Na2O (antifluorite): solving for the share of Na replaced by K at a wanted volume per atom

The aim is the share of Na replaced by K at which Na2O (antifluorite) has a volume per atom of 20.456 Å³ (tolerance 0.300 Å³). Runs were done with PET-OMAD-S in UPET. There are no runs outside 0, 25, 62.5, 87.5 and 100 %, so intermediate settings cannot be checked.

A first run at 62.5 % yields 18.795 Å³. Too low. With a single point the direction is unknown, so a second run at 87.5 %: 20.358 Å³. The target was 20.456 Å³, and this result is within the tolerance, which ends the search.